Suppose we want a crystal with an effective electron mass of 0.42 mₑ, give or take 0.01 mₑ, among 11 crystals of two elements. We calculate the effective electron mass of the candidates one by one with LDA (VWN), using FLEUR. The structures themselves come from an earlier relaxation with PBEsol, not from the method used for the properties.

Earlier calculations already give the band gap of each candidate, as listed in the following table.

\begin{tabular}{lrr}
\hline
candidate & structure & band gap (eV) \\
\hline
BaO2 & I4/mmm & 2.1 \\
BeSe & wurtzite & 3.1 \\
Na2S & antifluorite & 2.3 \\
HfO2 & I4\_1/amd & 4.3 \\
BeO & wurtzite & 7.6 \\
CsF & rock salt & 5.2 \\
CaF2 & fluorite & 7.0 \\
ZnF2 & rutile & 3.4 \\
K2S & antifluorite & 2.2 \\
ZnO & zinc blende & 0.6 \\
BP & zinc blende & 1.2 \\
\hline
\end{tabular}

Among crystals of two elements, earlier results show that the effective electron mass is mostly larger when the band gap is larger. This guided which candidate we tried.

We begin the search with K2S and obtain an effective electron mass of 0.34 mₑ. Since we are below the target, we look for a larger band gap. For ZnF2 it is 3.4 eV, and the result is 0.42 mₑ. So this is the crystal that was sought, and the search ends at this point.